This search covers 13 crystals that contain oxygen. The target is a Young's modulus of 232.4 GPa, with a tolerance of 5.0 GPa, and I calculate the candidates singly with PBEsol in VASP. For each candidate, the formation energy from earlier calculations is listed below.

```
candidate   structure  formation energy (eV/atom)
Mg2ZrTiO6      P4/mmm                     -2.5854
CdSnO2         P4/mmm                     -0.9804
RbK2TaO8          I-4                     -1.5160
Sr2CuO3          Immm                     -2.1864
NbInPb2O6        Amm2                     -1.8692
Sr2ScNbO6        Amm2                     -3.1899
Mg2Sc6O         Fm-3m                     -0.6900
Sr2HfTaO6      P4/mmm                     -3.2154
CaSb2O6         P-31m                     -2.0072
Ca6SiSnO2      P4/mmm                     -1.6268
InPO4        I4_1/amd                     -2.0755
ZnSnBi2O6          R3                     -1.4490
Sc2AlAg3O6       C2/m                     -2.2278
```

To choose the next candidate, I relied on earlier results for crystals that contain oxygen: in these, a higher formation energy mostly comes with a lower Young's modulus.

First I calculated Ca6SiSnO2, and the Young's modulus is 120.7 GPa. The value is below the target. I therefore chose Sr2HfTaO6, with its lower formation energy of -3.2154 eV/atom, and got 231.5 GPa. This crystal is the one that matches the target of 232.4 GPa, so the search is complete.